Suppose we need AlGa5As4P2 (Pmm2) with a band gap of 0.83 eV, within 0.01 eV. Which shear strain between [010] and [001] achieves this? Calculations with optB88-vdW in CP2K will tell. Before these calculations, all structures were relaxed with a different method, r2SCAN. Calculations are available only at the following settings: 0, +1.8, +3.6 and +5.4 %.

We begin at 0 % and obtain 0.96 eV. Here the first result is too high, and it came from an extreme setting. That leaves settings on one side only. Taking +1.8 % next, we obtain 0.91 eV. From a linear estimate based on the last two results, the target lies near +4.7 %. At +5.4 %, the closest setting, the result is 0.73 eV. A straight line through the last two runs reaches the target at about +3.4 %. The nearest available setting is +3.6 %, which gives 0.82 eV. This is within the tolerance, so the search ends.